For SiC (R3m), the question is which biaxial strain in the (11-20) plane gives a volume per atom of 10.802 Å³, within 0.010 Å³. Calculations with PBE+D3, run in SIESTA 5.4.2, are used to answer it. Calculations are available only at the following settings: 0, +0.5, +1 and +1.5 %.

At 0 %, the starting point, the result is 10.533 Å³.
The value so far is too low. Since stretching a crystal usually gives it more volume, the next setting to try is +0.5 %, which gives 10.622 Å³.
The last two results, joined by a straight line, reach the target at about +1.51 %. Taking the nearest available setting, +1.5 %, gives 10.805 Å³.
Since this lies within the tolerance, the search is finished.